# Finding the strain along [010] under uniaxial stress that gives ZrTaWSi6 (P2) a chosen transverse strain

Here the task is to find the strain along [010] under uniaxial stress that brings the transverse strain of ZrTaWSi6 (P2) to -0.29 %, with a tolerance of 0.03 %. The runs are done with PBEsol in VASP. The runs I have available cover -1.5, -0.75, +0.75 and +1.5 % and nothing in between.

Starting at +0.75 %, I find -0.14 %. The current result is too high. I use the fact that a crystal that is stretched in one direction usually shrinks across it, so +1.5 % is the natural next step. It gives -0.28 %. This is near enough to -0.29 %, and the search is finished.